## A search among crystals that contain niobium for a wanted value of elastic constant C13

The aim was to find, among 13 crystals that contain niobium, a crystal whose elastic constant C13 is 74 GPa to within 6 GPa. Each candidate was calculated separately using PBEsol in CP2K.

From earlier calculations, the volume per atom is already available for all candidates:

| candidate | structure | volume per atom (Å³) |
|---|---|---|
| TaNbC2 | P4/mmm | 10.9 |
| TaNbRu2 | P4/mmm | 15.7 |
| NbRu | P4/mmm | 15.6 |
| NbAl3 | I4/mmm | 15.8 |
| NbSiAs | P4/nmm | 16.1 |
| NbSiBi | P4/nmm | 19.7 |
| Ba2NbGaO6 | P4/mmm | 13.4 |
| NbCo2Ru | P4/mmm | 12.5 |
| TiNbAl2 | P4/mmm | 16.3 |
| LaNbGe3 | P6_3/mmc | 20.9 |
| NbGe2 | I4/mmm | 16.4 |
| NbMo2 | CdI2 type | 16.2 |
| TaNbSe8 | P422 | 22.5 |

The choice of the next candidate is guided by earlier results for crystals that contain niobium, in which a larger volume per atom mostly coincided with a lower elastic constant C13.

For the first candidate, NbRu, the elastic constant C13 comes out as 206 GPa.

The value is too high. Moving to a larger volume per atom, the next candidate was TaNbSe8, with 22.5 Å³, and it gave 14 GPa.

Draw a straight line through the last two points. It reaches the target at a volume per atom of roughly 20.3 Å³. LaNbGe3, at 20.9 Å³, is the closest match left. It gives 61 GPa.

A linear estimate from the last two points places the target near a volume per atom of 20.5 Å³. The closest remaining candidate is NbSiBi, at 19.7 Å³, which yielded 76 GPa.

With this result, the crystal sought has been found, after four runs.